Finding the biaxial strain in the (001) plane that sets the strain normal to the plane of TiSi2 (Fddd)

Target: a strain normal to the plane of 0.35 % ± 0.05 % for TiSi2 (Fddd). Setting varied: biaxial strain in the (001) plane. Method: PBEsol in the unnamed plane-wave code. Runs are available only at -2, -1, +1 and +2 %.

The search starts at -1 %, where the value is 0.25 %. The result so far is too low. Since a crystal that is stretched in a plane usually gets thinner across it, the next run uses -2 %, which gives 0.51 %. The target of 0.35 % lies between the results for the neighbouring settings -2 % and -1 %, but neither is within the tolerance. The closest is -1 %, with 0.25 %. A straight line between the two results reaches the target at about -1.4 %.